**A crystal with a set defect formation energy, sought among point defects in crystals that contain scandium**

Which of 8 point defects in crystals that contain scandium has a defect formation energy of 2.45 eV, within 0.20 eV? Candidates are calculated one after another with MACE-MPA-0, run in MACE 0.3.16.

Values of outward shift of the neighbours from earlier calculations are given for each candidate in the table below.

| candidate | crystal structure | defect | mean outward shift of neighbours (Å) |
|---|---|---|---|
| ScTaO4 | P2/c | Ta-on-Sc antisite, cell of 24 atoms | −0.08 |
| Sc3InN4 | Cmmm | N vacancy (next to 2 In and 4 Sc), cell of 31 atoms | 0.04 |
| ScAlGa2O6 | R3 | Ga-on-Al antisite, cell of 40 atoms | 0.06 |
| Sc2SnPbO6 | R3 | Sc vacancy (site 2 of 2), cell of 29 atoms | 0.24 |
| MgSc2O4 | spinel | Mg vacancy, cell of 27 atoms | 0.15 |
| YSc2InN4 | I-4m2 | Y-on-Sc antisite (site 2 of 2), +2.25% biaxial strain in the (001) plane, cell of 32 atoms | 0.06 |
| ScAl2In3N6 | P3m1 | N vacancy (next to 1 In and 3 Sc), cell of 35 atoms | −0.08 |
| YScInN3 | P3m1 | Y vacancy, cell of 23 atoms | 0.11 |

Among point defects in crystals that contain scandium, a larger outward shift of the neighbours has mostly gone with a higher defect formation energy in earlier results. The choice is guided by this.

The first candidate is the Ga-on-Al antisite in ScAlGa2O6, with a defect formation energy of 2.91 eV. Too high. Next comes the N vacancy in Sc3InN4, whose outward shift of the neighbours is smaller (0.04 Å). Result: 2.50 eV. The crystal sought has been found.